For V (bcc), I need the share of V replaced by Ta that brings the lattice parameter a to 3.254 Å, within 0.010 Å. The runs use PBEsol in VASP. I have no settings other than 0, 25, 50, 75 and 100 % to work with.

The first run, at 100 %, gives 3.282 Å. Since the first run sat at an extreme setting and gave too high a value, only one direction is left to search. The next run used 50 %. It gave 3.132 Å.

The results at 50 % and 100 % bracket the target. At 75 %, between them, I get 3.213 Å. Neither 75 % nor 100 % is within the tolerance, although the target falls between their results. Closest: 100 %, giving 3.282 Å. Linear interpolation puts 3.254 Å at about 90 %.

Below are all runs, in the order in which I ran them.

<table>
<tr><th>share replaced (%)</th><th>a (Å)</th></tr>
<tr><td>100</td><td>3.282</td></tr>
<tr><td>50</td><td>3.132</td></tr>
<tr><td>75</td><td>3.213</td></tr>
</table>